We looked among 12 films with (11-20) faces for one whose ionisation energy came to 5.49 eV, within 0.06 eV, calculating one candidate after another with SCAN in GPAW. All crystal structures had been relaxed beforehand using PBE.

Below are the candidates together with their band gap, as found in earlier calculations.

```
candidate         crystal structure             film  band gap (eV)
SiGe3(11-20)                   P3m1  6.0 Å, H-capped           2.14
Ga2AsP(11-20)                   R3m            8.0 Å           1.41
TaGaC2(11-20)                   R3m            8.6 Å           0.76
AlGa2As2P(11-20)               P3m1            6.0 Å           0.60
CaCuP(11-20)               P6_3/mmc            6.1 Å           0.69
GeSn2C(11-20)                  P3m1            7.9 Å           0.42
CuInS2(11-20)                  P3m1            5.9 Å           0.58
GaAlP2(11-20)                  P3m1            7.8 Å           2.08
AlGa2AsP2(11-20)               P3m1            4.0 Å           2.19
Hg2TeSe(11-20)                 P3m1            4.6 Å           1.59
Si3Sn(11-20)                   P3m1  4.1 Å, H-capped           2.94
AlGa2As3(11-20)                P3m1            4.1 Å           1.94
```

For films with (11-20) faces, earlier results suggested that a larger band gap usually meant a higher ionisation energy, so the search followed that lead.

The first candidate was TaGaC2(11-20), with an ionisation energy of 4.41 eV. That was too low, so the next candidate had a larger band gap: AlGa2AsP2(11-20), with 2.19 eV. It gave 5.86 eV. A linear estimate from the last two results pointed to a band gap of roughly 1.83 eV. The closest candidate left was AlGa2As3(11-20) (1.94 eV), which gave 5.60 eV. A straight line through the last two results put the target at a band gap of about 1.83 eV. Of the remaining candidates, Hg2TeSe(11-20) came nearest, with 1.59 eV, and it gave 5.52 eV. The match was close enough to 5.49 eV, and the search among the crystals ended with this one.